Screening crystals of three elements for a given effective hole mass

Question: which of 12 crystals of three elements reaches an effective hole mass of 0.801 mₑ, within 0.040 mₑ? I compute candidates one by one using PBEsol in Quantum ESPRESSO 7.5. The table below lists the band gap of every candidate, taken from earlier calculations.

```
candidate  structure  band gap (eV)
BPSe4            I-4            0.9
VTl3Se4        I-43m            1.5
MgTa2O6     P4_2/mnm            2.9
B4P3N         P6_3mc            0.7
MgSnO2        P2_1/m            1.7
CdPb2Se3       P-3m1            0.3
TaTl3Se4       I-43m            2.0
Li2HF           C2/m            4.8
Zn5PbS6         P3m1            0.5
HfTiO4          R-3m            1.5
TiSi3O8         Immm            1.7
CsInO2      P6_3/mmc            2.2
```

Among crystals of three elements, a larger band gap has mostly gone with a larger effective hole mass in earlier results. This guides which candidate I try next. I start with BPSe4, which gives 0.371 mₑ. That is too low, so I turn to a crystal with a larger band gap: MgSnO2, at 1.7 eV. It gives 1.204 mₑ. The result is above the target. Next is VTl3Se4, whose band gap is smaller at 1.5 eV. It gives 0.784 mₑ. It matches the target of 0.801 mₑ, and I stop after three runs.